**How to set the biaxial strain in the (0001) plane so that SnSeS (P3m1) reaches a chosen elastic constant C11**

The question is at which biaxial strain in the (0001) plane the elastic constant C11 of SnSeS (P3m1) reaches 100.1 GPa, within 1.0 GPa. I answered it with PBE+D3(BJ) calculations in Quantum ESPRESSO 7.5. For this one, runs can be done at 0, +1, +2 and +3 % and nowhere in between.

A first calculation at +1 % comes out at 106.7 GPa. Too high, but a single run doesn't show the trend. A second run at +3 % gives 93.9 GPa. A straight line through the last two runs reaches the target at about +2.0 %. The nearest available setting is +2 %, which gives 100.0 GPa. That is within the tolerance, so the search stops here.